### Tuning the mean nearest-neighbour distance of MgMnSeO (Cm) by biaxial strain in the (010) plane

Which biaxial strain in the (010) plane gives MgMnSeO (Cm) a mean nearest-neighbour distance of 2.2541 Å within 0.0010 Å? Calculations with PBE in VASP answer this. Runs are restricted to -1, 0, +1 and +2 %, with no intermediate settings possible.

We start at 0 % and obtain 2.2636 Å.

Because stretching a crystal usually moves its atoms apart, a value that is too high points to -1 % as the next setting. That run gives 2.2539 Å. The tolerance is met, and the search concludes.